Calculations with SCAN in GPAW, done one candidate at a time, were used to find which of 14 crystals of three elements has a band gap of 1.818 eV, within 0.200 eV. Before these calculations, all crystal structures were relaxed with r2SCAN.

The table lists the candidates and their mean atomic mass, which is known in advance.

```
candidate  structure  mean atomic mass (u)
TaNbP2          Imm2                 83.95
BaGeF6          R-3m                 40.49
Hg2PCl          P3m1                116.90
Zr3SiO8         Immm                 35.81
CaCO3           R-3c                 20.02
In5Sb3P2        Imm2                100.13
KSn2Br5       I4/mcm                 84.50
Ta2NbSi6        C222                 69.26
Ag3SiP7       P2_1/m                 51.68
Rb2PtCl6       Fm-3m                 64.30
GaIn3H12        R-3m                 26.64
Ge4SnC          P3m1                 70.21
Si8Ge5C3          Pm                 38.99
ZnCdTe2       P4/mmm                108.25
```

The choice is guided by earlier results for crystals of three elements, where a higher mean atomic mass mostly came with a smaller band gap. BaGeF6 first: 6.767 eV. Too high, so next a crystal with a higher mean atomic mass: In5Sb3P2 (100.13 u), which gives 0.000 eV. A straight line through the last two results puts the target at a mean atomic mass of about 84.11 u. The closest remaining candidate is TaNbP2 (83.95 u), which gives 0.000 eV. Since the value is too low, a lower mean atomic mass is needed. Rb2PtCl6, with 64.30 u, gives 2.257 eV. From a straight-line estimate the target should lie at a mean atomic mass of about 68.12 u. Next is Ta2NbSi6 (69.26 u), giving 0.000 eV. Result after five runs: no hit. Based on the values so far and the search rule, the crystal being sought should have a mean atomic mass between 64.30 u and 69.26 u, but none of the untried candidates falls in that range. Closest was Rb2PtCl6 at 2.257 eV.